### Adjusting biaxial strain in the (0001) plane to reach a target volume per atom in HfSiC2 (P3m1)

Calculations at the revPBE level in GPAW are used here to find at which biaxial strain in the (0001) plane the volume per atom of HfSiC2 (P3m1) equals 13.777 Å³, within 0.020 Å³. At present, the calculations can be carried out at -1.6, -0.8, 0, +0.8 and +1.6 % only.

The first run, at 0 %, gives 13.568 Å³.

At present the value is too low. Physics tells us that stretching a crystal usually gives it more volume, so +1.6 % comes next. Its result is 13.781 Å³.

This lies within the tolerance, so the search ends here.